At which strain along [100] under uniaxial stress does the band gap of Nb2O5 (Cmmm) reach 1.58 eV, within 0.01 eV? We answer this with revPBE calculations in VASP. Before these calculations, all structures had been relaxed with PBE. The calculations can be run at -2.4, -1.2, 0, +1.2 and +2.4 % and at no other settings.

A first run at +1.2 % yields 1.46 eV. Too low, but one run alone gives no direction. A second run at −1.2 % gives 1.55 eV. From a linear estimate the target lies at about −2.0 %. Running at the nearest setting, −2.4 %, yields 1.58 eV. The result lies within the tolerance, and the search ends after three runs.